## The thickness of a film with (0001) faces that gives AlN (P6_3/mmc) a chosen electron affinity

The search varies the thickness of a film with (0001) faces until the electron affinity of AlN (P6_3/mmc) matches 2.02 eV within 0.01 eV, using PBE in Quantum ESPRESSO. Only the settings 6.3, 10.4, 14.6 and 18.8 Å are available for this search.

The first run, at 6.3 Å, gives 2.25 eV. The first result, from a setting at the end of the range, lies above the target. The remaining settings all lie on one side, and the search picks 10.4 Å from them. This run returns 2.09 eV. The last step moved the right way but not far enough, so the next run goes further, to 18.8 Å. It gives 1.97 eV. The runs at 10.4 Å and 18.8 Å enclose the target. A run at 14.6 Å, between them, gives 2.01 eV. The value falls within the tolerance of the target, which ends the search.